At which pressure does the density of Ga2InAsP2 (P3m1) reach 4.972 g/cm³, within 0.020 g/cm³? I answer this question with calculations using rev-vdW-DF2 in CP2K. Calculations are available only at the following settings: 0, 2, 4 and 6 GPa.

I started the search at 0 GPa, where the value comes out as 4.582 g/cm³. The value so far is too low. Since pressure raises the density, I move to 4 GPa, which gives 4.848 g/cm³. The straight line through the previous two results meets the target near 5.9 GPa. I chose 6 GPa as the closest setting and obtained 4.963 g/cm³. That is close enough to 4.972 g/cm³, and the search is complete.